This section follows a search among 11 crystals of space group Pmmm for a formation energy of -1.641 eV/atom, within 0.100 eV/atom, in which the candidates are calculated one at a time with PBEsol in VASP.

Earlier calculations provide the mean nearest-neighbour distance for every candidate, as collected below.

```json
[
  {"candidate": "HfTiSiGe", "mean nearest-neighbour distance (Å)": 2.63},
  {"candidate": "InCuAgRu", "mean nearest-neighbour distance (Å)": 2.72},
  {"candidate": "Zr2TiMoB8", "mean nearest-neighbour distance (Å)": 2.00},
  {"candidate": "BaLaAu10", "mean nearest-neighbour distance (Å)": 2.82},
  {"candidate": "AlCo2Rh", "mean nearest-neighbour distance (Å)": 2.52},
  {"candidate": "Fe3Co3Pt2", "mean nearest-neighbour distance (Å)": 2.55},
  {"candidate": "FePd2Pt", "mean nearest-neighbour distance (Å)": 2.66},
  {"candidate": "Al4CoNi2Cu", "mean nearest-neighbour distance (Å)": 2.47},
  {"candidate": "SrCaZrPtO6", "mean nearest-neighbour distance (Å)": 2.15},
  {"candidate": "BaSrZrTiO6", "mean nearest-neighbour distance (Å)": 2.16},
  {"candidate": "SrCaZrRuO6", "mean nearest-neighbour distance (Å)": 2.14}
]
```

Previous calculations on crystals of space group Pmmm indicate that the formation energy is mostly higher where the mean nearest-neighbour distance is larger. This relation, limited to crystals of space group Pmmm, is used to choose the next candidate.

Taking BaSrZrTiO6 as the first candidate, we obtain a formation energy of -3.299 eV/atom. The value is below the target, and the next candidate is therefore Fe3Co3Pt2, whose mean nearest-neighbour distance of 2.55 Å is larger. Its result is -0.080 eV/atom. To bring the result down, a crystal with a smaller mean nearest-neighbour distance is chosen, namely Al4CoNi2Cu at 2.47 Å, and it yields -0.550 eV/atom. With the value of -0.550 eV/atom for Al4CoNi2Cu as the nearest result, the search has reached its end. What has been computed so far, read together with the rule that shaped the search, requires a mean nearest-neighbour distance between 2.16 Å and 2.47 Å. Among the candidates still untried, none has a mean nearest-neighbour distance in that range.